## Setting biaxial strain in the (001) plane to reach a given minimum direct gap in RbLaAu4O8 (I-4)

At which biaxial strain in the (001) plane does RbLaAu4O8 (I-4) have a minimum direct gap of 1.534 eV, within 0.007 eV? To be answered by WC calculations in SIESTA. Geometry from a prior relaxation with PBEsol. Runs are available only at -3.6, -2.4, -1.2 and 0 %.

Start at −3.6 %. Result: 1.437 eV. Result of the first run is below the target. That run already sat at the limit of the range, so the search can only move one way. −2.4 % gives 1.488 eV. Estimate by straight line: −1.3 %. Next run at −1.2 %: 1.532 eV. −1.2 % gives 1.532 eV, which meets the target of 1.534 eV. Three runs in total.